This search looks for the biaxial strain in the (11-20) plane that brings the in-plane stress of Bi (R-3m) to 1.00 GPa, within 0.10 GPa, using HSE12 in the unnamed plane-wave code. The settings open to us are limited to -1.6, -0.8, +0.8 and +1.6 %.

Run one is at +0.8 % and gives 0.52 GPa. More stretching needs more tensile stress. With the current value too low, that points to +1.6 %, which gives 0.95 GPa. Close enough to 1.00 GPa, and the search stops here.